# Lattice parameter c of TaNbN2 (Pmm2) as a function of share of N replaced by C

PBE calculations with VASP locate the share of N replaced by C giving TaNbN2 (Pmm2) a lattice parameter c of 5.17 Å (tolerance 0.01 Å). The accessible settings are restricted to 0, 25, 50, 75 and 100 %.

At 75 %, the result is 5.26 Å. Since the result is too high and a single run fixes no direction, 100 % is tried next and gives 5.29 Å. From a straight line through the last two points, the target lies near 0 %. The run at 0 %, closest to it, yields 5.12 Å. The last two results, joined by a straight line, meet the target near 29 %. At 25 %, the closest available setting, the value is 5.17 Å. The result lies within tolerance, so the search stops after four runs.